This section describes a search among 11 crystals of two elements for a minimum optical phonon frequency of 57.19 cm⁻¹, within a tolerance of 5.00 cm⁻¹. Each candidate was calculated in turn with MACE-MPA-0+D3(BJ) as implemented in MACE. Earlier calculations give the mean nearest-neighbour distance of every candidate. These values are collected in the table below.

| candidate | mean nearest-neighbour distance (Å) |
|---|---|
| InS (R3m) | 2.53 |
| InTe (R3m) | 2.81 |
| MoSe2 (P6_3/mmc) | 2.53 |
| AlSb (wurtzite) | 2.66 |
| MgTe (wurtzite) | 2.78 |
| TiO2 (I4_1/amd) | 1.95 |
| NiCl2 (R-3m) | 2.38 |
| HfS3 (P2_1/m) | 2.33 |
| RuP2 (Pnnm) | 2.26 |
| InSe (R3m) | 2.66 |
| AuI (wurtzite) | 2.75 |

In earlier results for crystals of two elements, the mean nearest-neighbour distance and the minimum optical phonon frequency mostly move in opposite directions, so that a larger mean nearest-neighbour distance goes with a lower minimum optical phonon frequency. We use this to pick candidates.

1. Starting with MgTe, we obtain a minimum optical phonon frequency of 31.50 cm⁻¹.
2. This is too low, so the next candidate should have a smaller mean nearest-neighbour distance. We chose AlSb, with a mean nearest-neighbour distance of 2.66 Å, which gives 51.82 cm⁻¹.
3. This is below the target, so we turned to InS, whose mean nearest-neighbour distance of 2.53 Å is smaller. Its result is 54.19 cm⁻¹.

This crystal therefore meets the requirement, and no further candidates need to be calculated.